This section finds, by PBE calculations in Quantum ESPRESSO 7.5, the strain along [001] under uniaxial stress at which the volume per atom of ZrO2 (Pca2_1) comes within 0.007 Å³ of 11.747 Å³. Calculations are available only at 0, +0.75, +1.5 and +2.25 %.

Run 1: 0 %, result 11.602 Å³.
It is known that stretching a crystal usually gives it more volume. As the value so far is too low, the search continued with +1.5 %. The result was 11.697 Å³.
A straight line through the last two runs reaches the target at about +2.29 %. The nearest available setting is +2.25 %, which gives 11.744 Å³.
The value of 11.744 Å³ at +2.25 % lies within the tolerance, and the search ends after three runs.